**Finding a crystal with a chosen minimum direct gap among crystals that contain germanium**

Our search covers 9 crystals that contain germanium. The target is a minimum direct gap of 1.692 eV with a tolerance of 0.100 eV. Each step is one calculation with LDA in Quantum ESPRESSO.

The table below gives the mean atomic mass of each candidate, which is known in advance.

| candidate | structure | mean atomic mass (u) |
|---|---|---|
| Ge2SiN4 | Pm | 32.8 |
| HfGeO4 | P6_3mc | 52.5 |
| GeSn5N8 | Pm | 55.6 |
| K2WGeF12 | Cmmm | 35.2 |
| HfTiSiGeO8 | I-4m2 | 37.9 |
| SiGeSn2O8 | Cmm2 | 38.8 |
| SiGeN2O | Cm | 28.9 |
| Zr2GeO6 | Immm | 39.0 |
| SiGeSe2S2 | C2 | 53.8 |

For crystals that contain germanium, earlier results suggest a pattern. Where the mean atomic mass is higher, the minimum direct gap is mostly smaller. We let this guide the search.

Our first calculation is for HfGeO4. The minimum direct gap is 4.613 eV.

The value is above the target. We therefore choose GeSn5N8, which has a higher mean atomic mass of 55.6 u, and obtain 0.425 eV.

Drawing a straight line through the last two results, we expect the target near a mean atomic mass of 54.7 u. The closest remaining candidate is SiGeSe2S2 at 53.8 u, and it gives 1.593 eV.

We are now within the tolerance, so this is the crystal the search was meant to find.